**Screening of crystals that contain tin for a specified formation energy**

The task is to find which of 13 crystals that contain tin has a formation energy of −0.5302 eV/atom, to within 0.0500 eV/atom. The formation energy is calculated for one candidate at a time with PBE+D3(BJ) in VASP 6.6.1.

For each candidate, the volume per atom from previous calculations is tabulated below.

```
candidate,structure,volume per atom (Å³)
TiSnSe2S2,Cm,22.29
PtSnSe4,P2/m,22.48
HfSnCl8,P2,27.39
CdSn5O6,Pmm2,17.12
SnSeS,P1,24.09
TiSn4Se2S8,P3m1,22.31
Sn2Te2SeS,P3m1,26.98
HgSnSe3,P3m1,25.20
HfSnTe2S2,P3m1,26.33
Zn2CdSnO4,Imm2,15.76
CdGe2SnTe2,R3m,30.11
NbSnS4,P-3m1,20.32
ZnSnO2,I4mm,16.25
```

For crystals that contain tin, previous results indicate that the formation energy is mostly higher where the volume per atom is larger. The choice of the next candidate follows this trend.

The first calculation, for Zn2CdSnO4, yields −1.0247 eV/atom.

The value falls short of the target. We therefore moved to NbSnS4, whose volume per atom is larger at 20.32 Å³, and obtained −0.7837 eV/atom.

The straight line through the two latest results meets the target at a volume per atom of about 25.12 Å³. Among the remaining crystals HgSnSe3, with 25.20 Å³, is closest, and its result is −0.1705 eV/atom.

From the last two results, a linear estimate puts the target at a volume per atom of roughly 22.34 Å³. Among those left, TiSn4Se2S8 is nearest with 22.31 Å³. It yielded −0.6369 eV/atom.

The last two results, joined by a straight line, point to a volume per atom of about 22.97 Å³. PtSnSe4, with 22.48 Å³, is the closest remaining candidate and gives −0.3872 eV/atom.

Outcome: no match found. The guiding rule, taken together with the results so far, places the volume per atom of the required crystal between 22.31 Å³ and 22.48 Å³. No untried candidate lies in that interval. Closest result recorded: TiSn4Se2S8, with −0.6369 eV/atom.